## Steering the lattice parameter a of Ti4Si3Ge (P2/m) with the share of Ti replaced by Ta

Which share of Ti replaced by Ta puts the lattice parameter a of Ti4Si3Ge (P2/m) at 4.47 Å, allowing 0.01 Å either way? Runs with PET-OMat-S in UPET 0.3.1 provide the answer. Runs were possible at a fixed set of values, namely 0, 6.25, 12.5 and 25 %.

At 6.25 %, the first calculation yields 4.43 Å. Too low, then. One point alone does not reveal the direction, so the next run is at 25 %. It returns 4.53 Å. The last two runs define a straight line. It hits the target at roughly 13.7 %. At 12.5 %, the nearest setting, the value is 4.47 Å. The value at 12.5 % is 4.47 Å, close enough to 4.47 Å. The whole search needed three runs.